Which of 14 crystals of space group C2/m has a density of states at the Fermi level of 0.229 states/eV per atom, to within 0.020 states/eV per atom? I answer it with r2SCAN in the unnamed code, one candidate after another. The structures come from an earlier relaxation with PBE, not with the method used here.

Here is the known mean atomic mass of every candidate.

```json
[
  {"candidate": "Cd4Pd3", "mean atomic mass (u)": 109.84},
  {"candidate": "Ni5Pt", "mean atomic mass (u)": 81.42},
  {"candidate": "Cd4Pt3", "mean atomic mass (u)": 147.84},
  {"candidate": "Cd4Ni3", "mean atomic mass (u)": 89.39},
  {"candidate": "Mn5Al2Ga3", "mean atomic mass (u)": 53.78},
  {"candidate": "Mn3CrTe4", "mean atomic mass (u)": 90.90},
  {"candidate": "Cd4Co3", "mean atomic mass (u)": 89.49},
  {"candidate": "Al2Ga3Fe5", "mean atomic mass (u)": 54.24},
  {"candidate": "LuZrAu4", "mean atomic mass (u)": 175.68},
  {"candidate": "Mn3NiTe4", "mean atomic mass (u)": 91.74},
  {"candidate": "Cr2NiTe4", "mean atomic mass (u)": 96.16},
  {"candidate": "Fe4Ni", "mean atomic mass (u)": 56.41},
  {"candidate": "Cu5Pt", "mean atomic mass (u)": 85.47},
  {"candidate": "Mn3CoTe4", "mean atomic mass (u)": 91.77}
]
```

Among crystals of space group C2/m, a higher mean atomic mass mostly goes with a lower density of states at the Fermi level, according to earlier results. That guides which candidate I try.

For Cd4Co3, the first candidate, the density of states at the Fermi level comes out at 0.373 states/eV per atom. That is too high, so I take a crystal with a higher mean atomic mass next: Cd4Pd3, whose mean atomic mass is 109.84 u. It gives 0.336 states/eV per atom. A linear estimate places the target at a mean atomic mass near 168.69 u. Among the remaining crystals, LuZrAu4 with 175.68 u is closest. It gives 0.216 states/eV per atom. This meets the target 0.229 states/eV per atom within the tolerance, and the search ends with this crystal.